Which share of V replaced by Nb gives VB2 (P6/mmm) a lattice parameter c of 3.256 Å, to within 0.020 Å? We find out by calculating with r2SCAN in VASP 6.6.1. The runs are limited to 0, 33.3, 66.7 and 100 %, and nothing in between.

We begin with 0 %, which gives 3.016 Å.

Starting at an end of the range, we get a value that is too low. That leaves one direction to search in. 66.7 % comes next and gives 3.244 Å.

That is within the tolerance, so we stop here after two runs.